## Tuning the density of NiAu3 (Cu3Au type) through the pressure

This section searches for the pressure at which NiAu3 (Cu3Au type) has a density of 17.707 g/cm³, within 0.030 g/cm³. The runs use PBEsol in VASP. No values are stored for settings other than 0, 2, 4, 6 and 8 GPa.

Starting at 0 GPa gives a value of 17.516 g/cm³.
The value so far is too low. Since pressure raises the density, the next run uses 2 GPa, which gives 17.702 g/cm³.
With the target of 17.707 g/cm³ met within the tolerance, the search ends.